I searched for the biaxial strain in the (001) plane that gave NaGa4 (I4/mmm) a minimum optical phonon frequency of 64.33 cm⁻¹ within 0.40 cm⁻¹, calculating each setting with PBEsol in VASP. Only the settings -3.6, -2.4, -1.2 and 0 % were available for runs, so I could not check anything in between.

I started at −3.6 %, which gave 70.30 cm⁻¹.

The result from the first run, made at an end setting, was too high. Because no setting existed past that end, the search could only continue in one direction, and −2.4 % gave 67.12 cm⁻¹.

Drawing a straight line through the last two results put the target at roughly −1.3 %, so I ran the closest available setting, −1.2 %. It gave 64.44 cm⁻¹.

That was within the tolerance of the target, so the search stopped there.

The runs described above, in the order they were made, were as follows:

| strain (%) | min. optical phonon at Γ (cm⁻¹) |
|---|---|
| −3.6 | 70.30 |
| −2.4 | 67.12 |
| −1.2 | 64.44 |